The question is which of 9 crystals that contain nitrogen has a band gap of 0.810 eV, to within 0.050 eV. The band gap is calculated for one candidate at a time with LDA in FLEUR. The geometries used here come from an earlier relaxation with PBEsol. Known values of mean atomic mass for all candidates:

<table>
<tr><th>candidate</th><th>mean atomic mass (u)</th></tr>
<tr><td>Ga2InN3 (P-3m1)</td><td>49.4</td></tr>
<tr><td>ZrHfV2N4 (P4/mmm)</td><td>53.5</td></tr>
<tr><td>TaW2N3 (P-62m)</td><td>98.4</td></tr>
<tr><td>ZnSiN2 (P3m1)</td><td>30.4</td></tr>
<tr><td>Al2InN3 (P3m1)</td><td>35.1</td></tr>
<tr><td>LiBeN (P2_1/c)</td><td>10.0</td></tr>
<tr><td>Na6BiN (P-6m2)</td><td>45.1</td></tr>
<tr><td>Ta2MoCN2 (Amm2)</td><td>83.0</td></tr>
<tr><td>Sc5In2N7 (C2/m)</td><td>39.5</td></tr>
</table>

Earlier results for crystals that contain nitrogen show that those with a higher mean atomic mass mostly have a smaller band gap, which guides the choice here. First up is Ga2InN3, which gives 0.286 eV. The value falls short, so we pick Al2InN3, with a lower mean atomic mass of 35.1 u. Result: 1.213 eV. The last two results, joined by a straight line, point to a mean atomic mass of about 41.3 u. Running Sc5In2N7 (39.5 u), the nearest remaining, gives 0.790 eV. This crystal is the one sought, and the search ends.